# Finding the biaxial strain in the (11-20) plane at which CdS (wurtzite) reaches a target band gap

To locate the biaxial strain in the (11-20) plane at which CdS (wurtzite) attains a band gap of 1.583 eV within 0.006 eV, we performed r2SCAN calculations in VASP at several settings. Only the settings 0, +0.5, +1 and +1.5 % are admissible in the runs, which means that the search proceeds over these values alone.

The first run, at 0 %, gives 1.619 eV. With the first run placed at the outermost setting and its result above the target, every remaining candidate lies on one side. The next step is +0.5 %, and it gives 1.579 eV. With this value inside the tolerance, the search is complete after two runs. Interpolation between the results places the exact value of 1.583 eV at about +0.450 %.